Searching among crystals of space group P2/m for a given band gap

In this exercise, the band gap of 9 crystals of space group P2/m is calculated candidate by candidate with optB88-vdW in VASP 6.6.1, until one is found at 0.645 eV within 0.050 eV. The geometries were not optimized anew: they had been relaxed beforehand with PBE+D3(BJ). Each candidate's mean atomic mass is known already, and the table below lists it.

```
candidate	mean atomic mass (u)
YCuCl4	49
TiSnSe4	80
PtReS4	85
InCuCl4	53
PtSnS4	74
VSnS4	50
HfTaSe4	113
GaCuCl4	46
AlCuCl4	39
```

Since earlier results for crystals of space group P2/m show that a higher mean atomic mass mostly accompanies a smaller band gap, we let the mean atomic mass guide the choice. Starting with AlCuCl4, we obtain 1.759 eV. The result exceeds the target. We therefore turn to TiSnSe4, whose mean atomic mass is higher at 80 u, and obtain 0.000 eV. Too low a value calls for a lower mean atomic mass. The next candidate is InCuCl4, at 53 u, and it yields 0.465 eV. The last two results suggest, on a straight line, a mean atomic mass of about 43 u. We therefore calculate GaCuCl4, whose mean atomic mass of 46 u is the closest remaining, and obtain 0.648 eV. The calculation for GaCuCl4 gives 0.648 eV, within the tolerance of the target, and the search is complete after four runs.